We want the pressure at which Ni3Pt2Si3Ge2 (P3m1) has a lattice parameter c of 12.916 Å, to within 0.006 Å. The runs use PBEsol in VASP. The available settings are 0, 3, 6 and 12 GPa. There are no runs at any other setting.

Starting point: 0 GPa, which gives 12.951 Å.

The value so far is too high. Since pressure usually shortens the lattice parameters, the next setting to try is 6 GPa, on the side that this points to. It gives 12.889 Å.

Draw a straight line through the last two points: it hits the target near 3.4 GPa. We take 3 GPa, the closest setting, and get 12.918 Å.

This lies within the tolerance of the target, and the search is done.